Problem: determine the strain along [110] under uniaxial stress that gives ZrAg (P4/nmm) a Drude plasma energy of 4.50 eV ± 0.01 eV. Method: PBEsol, as run in VASP 6.6.1. For this question, the available settings are 0, +1.2, +2.4 and +3.6 % only.

A first calculation at 0 % gives 4.63 eV. An extreme setting was used first, and the value it produced is above the target. Because no setting lies further out, the search proceeds inward to +2.4 %, which gives 4.50 eV. The run at +2.4 % gives 4.50 eV, close enough to 4.50 eV. The search ends here after two runs.